### Pd2B (Pnnm): finding the right share of Pd replaced by Ni for a target volume per atom

Here's the question. At what share of Pd replaced by Ni does the volume per atom of Pd2B (Pnnm) reach 9.354 Å³, within 0.200 Å³? We answer it with MACE-MPA-0 calculations in MACE. We can't pick any setting we like. We can run at 0, 12.5, 62.5, 75 and 100 %, and only there.

First run: 75 %. Result: 10.277 Å³. We're above the target. Which way to move? One run can't say. So we try 62.5 %, and get 10.657 Å³.

Oops, further off than before. We go the other way, to 100 %. It gives 9.440 Å³. That is inside the tolerance. We end the search after three runs.